We want a crystal with a mean nearest-neighbour distance of 2.09 Å, within 0.02 Å, from a list of 9 crystals of space group R-3m. Method: revPBE, program: SIESTA, one candidate per run. Here is the mean atomic mass for every candidate, known before the search:

| candidate | mean atomic mass (u) |
|---|---|
| GaAlN2 | 31.18 |
| CsKF2 | 52.50 |
| CsAuF2 | 91.97 |
| AgBiS2 | 95.24 |
| LiY3Cd2Pd2 | 88.91 |
| CsCuF2 | 58.61 |
| CsAgF2 | 69.69 |
| CdPbTe2 | 143.70 |
| Ca2N | 31.39 |

Earlier work on crystals of space group R-3m suggests a rule of thumb: where the mean atomic mass is higher, the mean nearest-neighbour distance is mostly larger too. We follow it here.

1. Starting with CsKF2: 2.87 Å.
2. Too high, so we chose GaAlN2, with a lower mean atomic mass of 31.18 u. It gives 2.09 Å.

That matches 2.09 Å within the tolerance, so this is our crystal.